### Selecting one of the point defects in crystals that contain arsenic by defect formation energy

Among 12 point defects in crystals that contain arsenic, I searched for one with a defect formation energy within 0.10 eV of 1.07 eV, calculating the candidates one at a time with PET-OMat-S in UPET.

For each candidate, the maximum shift of a host atom is already known from earlier calculations. I collect these values in the following table.

| candidate | crystal structure | defect | max. shift of a host atom (Å) |
|---|---|---|---|
| Al3Ga2Sb2As3 | R3m | Sb vacancy (next to 4 Al), cell of 29 atoms | 0.48 |
| Na2MgZnAs2 | P-4m2 | H interstitial, −2% biaxial strain in the (001) plane, cell of 25 atoms | 0.25 |
| Al2In3As4P | R3m | P-on-As antisite (next to 1 Al and 3 In), cell of 30 atoms | 0.08 |
| CaCd2As2 | P-3m1 | Cd interstitial, cell of 31 atoms | 0.17 |
| In4As3P | R3m | In vacancy (site 4 of 4), cell of 31 atoms | 0.23 |
| ScAs | rock salt | Cu interstitial, cell of 33 atoms | 0.22 |
| Al2SbAs | P-4m2 | Al vacancy (next to 2 As and 2 Sb), cell of 31 atoms | 0.20 |
| Ga3AlAs4 | R3m | Al vacancy, cell of 31 atoms | 0.28 |
| Al5InAs6 | Cm | Li interstitial, cell of 25 atoms | 0.10 |
| Ga2In4As3P3 | Cm | P-on-Ga antisite (next to 1 As and 3 P), cell of 36 atoms | 0.23 |
| AlGaIn3As5 | R3m | In-on-As antisite (next to 3 Al and 1 In), cell of 30 atoms | 0.18 |
| Al3Ga3As4P2 | P3m1 | Ga vacancy (site 2 of 3), cell of 35 atoms | 0.25 |

For point defects in crystals that contain arsenic, earlier results indicate that a larger maximum shift of a host atom mostly goes with a higher defect formation energy, and I chose the candidates with this in mind.

For the first candidate, the Sb vacancy in Al3Ga2Sb2As3, the defect formation energy is 2.55 eV. The result lies above the target, so the next candidate was the H interstitial in Na2MgZnAs2, with a smaller maximum shift of a host atom of 0.25 Å. Its result is 1.14 eV. I therefore take this crystal as the answer to the search, after two runs in total.